Using r2SCAN in VASP 6.6.1, candidates from 10 crystals of space group Cmcm are calculated one after the other until one has a volume per atom within 0.800 Å³ of 26.203 Å³. Known mean atomic mass for all candidates:

| candidate | mean atomic mass (u) |
|---|---|
| BiPS4 | 61 |
| BiCN2F | 54 |
| TiAl | 37 |
| AlRe3 | 146 |
| CsAg2BrCl2 | 83 |
| Ti3CN2 | 31 |
| BaZr2SnO6 | 53 |
| ZrAl | 59 |
| HfAl | 103 |
| TlCdI3 | 139 |

Previous data on crystals of space group Cmcm link a higher mean atomic mass to a larger volume per atom in most cases, and that steers which candidate comes next.

A first calculation on TiAl returns 16.335 Å³.

The result lies below the target, so the search moves to a higher mean atomic mass. CsAg2BrCl2, at 83 u, gives 31.939 Å³.

A linear estimate from the last two results places the target near a mean atomic mass of 66 u. The closest remaining candidate is BiPS4 (61 u), which gives 26.183 Å³.

This is the crystal we were looking for, so the search stops here.